**Candidates among crystals that contain nitrogen with a prescribed effective hole mass**

Among 14 crystals that contain nitrogen, a crystal with an effective hole mass of 0.19 mₑ, within 0.01 mₑ, is sought. Calculations with PBE in CP2K are carried out for one candidate after another. Relaxation of the crystal structures had been carried out with LDA in advance.

Values of the minimum direct gap from earlier calculations are given below for all candidates.

```
candidate   structure  minimum direct gap (eV)
YScAlN3          Imm2                    1.022
YScGaN3          P3m1                    1.752
Sc5GaN6         P-62m                    0.786
LuScAlN3         Imm2                    1.130
YSc3In2N6        C2/m                    0.644
Sc3GaIn2N6       C2/m                    0.850
Sc3In2N5         Immm                    1.067
Sc4GaN5          R-3m                    1.302
YGaBiN3          P3m1                    0.564
AlGaIn4N6        P3m1                    0.398
SiGeN2O            Cm                    3.784
Sc3AlIn2N6       C2/m                    0.943
Al2Ga3InN6         Cm                    2.046
YSc2In2N5         R3m                    1.095
```

For crystals that contain nitrogen, earlier results indicate that the minimum direct gap and the effective hole mass mostly rise together. Candidates were therefore chosen on this basis.

1. The first candidate is Sc3AlIn2N6, and its effective hole mass comes out as 0.31 mₑ.
2. Since the value is too high, a candidate with a smaller minimum direct gap is chosen. Sc5GaN6 (0.786 eV) gives 0.38 mₑ.
3. For Sc5GaN6, the value moves away from the target, which shows that the minimum direct gap is not the only factor. The search is continued nonetheless. With the result too high, YGaBiN3 is taken next, as its minimum direct gap of 0.564 eV is smaller. It gives 0.28 mₑ.
4. A crystal with a smaller minimum direct gap is required, as the last value is too high. AlGaIn4N6, whose minimum direct gap is 0.398 eV, yields 0.18 mₑ.

The target 0.19 mₑ is thereby met, so this crystal was taken as the one looked for.